AlP (wurtzite): strain along [11-20] under uniaxial stress required for a given band gap

This search determined the strain along [11-20] under uniaxial stress at which the band gap of AlP (wurtzite) equalled 2.237 eV within 0.020 eV, using HSE06 in the unnamed code. The geometries used here came from an earlier relaxation with PBEsol. The runs were restricted to the following settings: 0, +1, +2 and +3 %.

The search began at 0 %, where the calculation gave 2.671 eV. The value from the first run was too high, and that run had already used a setting at the limit of the range. This left settings on one side only. The run with +2 % gave 2.377 eV. From the last two runs, a linear estimate placed the target at roughly +3.0 %. The nearest setting available was +3 %, which gave 2.236 eV. This lay within the tolerance, and no further settings were tried.